The question here is at which strain along [001] under uniaxial stress the uniaxial stress of Si7Sn3 (I-4m2) reaches 1.5 GPa, within 0.1 GPa, and we answer it with r2SCAN calculations in VASP. What we have to work with is a fixed set of settings, namely -1.5, -0.75, +0.75 and +1.5 %.

We start at −0.75 %, which gives −0.7 GPa. What we have so far is too low. Physics helps here: more stretching needs more tensile stress. Following that, the next setting is +0.75 %, and it gives 0.7 GPa. Drawing a straight line through the last two points puts the target near +1.61 %, so we go to +1.5 %, the closest available setting, and get 1.5 GPa. So we have hit the target of 1.5 GPa within the tolerance, and it took three runs in total.